For SeC2S2N2 (Pnma), the question was which biaxial strain in the (001) plane would bring the effective hole mass to 2.254 mₑ, within 0.020 mₑ. Runs with r2SCAN+D3(BJ) in the unnamed plane-wave code were made to settle it. The available settings were 0, +1.2, +2.4 and +3.6 %, and no calculations were made between or beyond them.

The search started with a run at +1.2 %, which gave 2.328 mₑ.
Too high, but one run alone did not reveal which way to move. A run at 0 % followed and gave 2.268 mₑ.
The value was within the tolerance of the target, which ended the search.